## A target formation energy among crystals of space group P6_3mc that contain carbon

The aim is to find, among 8 crystals of space group P6_3mc that contain carbon, a crystal whose formation energy is 0.796 eV/atom within 0.020 eV/atom. We calculate one candidate after another, using PBE+D3(BJ) in VASP 6.6.1. For each candidate, the mean nearest-neighbour distance is available from previous calculations and is listed below.

<table>
<tr><th>candidate</th><th>mean nearest-neighbour distance (Å)</th></tr>
<tr><td>NbSbC2</td><td>2.0973</td></tr>
<tr><td>SiPbC2</td><td>1.9756</td></tr>
<tr><td>GePbC2</td><td>2.0638</td></tr>
<tr><td>NbPC2</td><td>1.8538</td></tr>
<tr><td>TaPC2</td><td>1.8592</td></tr>
<tr><td>VPC2</td><td>1.8281</td></tr>
<tr><td>TaBiC2</td><td>2.1264</td></tr>
<tr><td>TaSbC2</td><td>2.0993</td></tr>
</table>

To choose the next candidate, we rely on a trend seen in earlier results for crystals of space group P6_3mc that contain carbon: a larger mean nearest-neighbour distance mostly comes with a higher formation energy.

The first candidate is TaSbC2, and its formation energy comes out as 0.680 eV/atom. Since this falls short, the next candidate should have a larger mean nearest-neighbour distance. We take TaBiC2, with 2.1264 Å, and get 0.786 eV/atom. This crystal meets the target of 0.796 eV/atom within the tolerance, which ends the search after two runs.